The aim of this part of the work was to locate the pressure for which the lattice parameter b of ScTaSb2Cl2 (P2/m) equals 3.050 Å within a tolerance of 0.005 Å. The calculations were carried out with PBE+D3(BJ) in the unnamed code. Since runs are possible only at 0, 2, 4, 6 and 8 GPa, the answer is restricted to these values.

We began at 4 GPa, where the calculation yields 3.087 Å. It is known that pressure usually shortens the lattice parameters. As the current result was too high, this pointed to 6 GPa as the next setting, and the run there gave 3.066 Å. The straight line defined by the last two results crosses the target at approximately 7.5 GPa, so the next run was made at 8 GPa, the nearest available setting. It yields 3.047 Å. The result is thus within the tolerance, and the search concluded after three runs in total.